**Target band gap among crystals that contain hafnium**

We want to find, among 13 crystals that contain hafnium, one with a band gap of 1.24 eV, give or take 0.20 eV. Candidates are calculated one after another with r2SCAN+rVV10 in VASP 6.6.1. Structures were not relaxed in these runs but taken from a prior relaxation with LDA.

Below, each candidate is listed with its known mean atomic mass.

| candidate | mean atomic mass (u) |
|---|---|
| ZrHf2SiO8 (Amm2) | 50.4 |
| Hf2Nb3N5 (P-6m2) | 70.6 |
| Zr2Hf2Ti3N7 (R3m) | 55.8 |
| Sr2ZrHfO6 (I4/m) | 54.1 |
| Hf4W3 (Imm2) | 180.8 |
| Hf4Nb3 (Imm2) | 141.8 |
| Ba4Zr3HfO12 (Im-3m) | 59.7 |
| Sr2ZrHfS4O2 (C2/m) | 60.5 |
| Sr2ZrHfS6 (I4/m) | 63.7 |
| ZrHf2TiO8 (Pmm2) | 52.0 |
| HfNbCN (R3m) | 74.4 |
| HfSe2 (P4_2/nmc) | 112.1 |
| Sc2ZrHfIn2Co4 (Amm2) | 82.5 |

Earlier results for crystals that contain hafnium show that those with a higher mean atomic mass mostly have a smaller band gap, which guides the choice.

We start with Ba4Zr3HfO12, which gives 3.83 eV. Too high, then, so we look for a higher mean atomic mass and pick HfSe2 (112.1 u). The result is 0.36 eV. Too low, then, so we look for a lower mean atomic mass and pick Sc2ZrHfIn2Co4 (82.5 u). The result is 0.00 eV. For Sc2ZrHfIn2Co4, the result moves away from the target, which the rule of thumb did not lead us to expect. Other factors besides the mean atomic mass must play a part, so the search goes on. Since the value is too low, a crystal with a lower mean atomic mass comes next. That is Sr2ZrHfS6, at 63.7 u, and it yields 1.23 eV. That matches the target of 1.24 eV, and the search stops after four runs.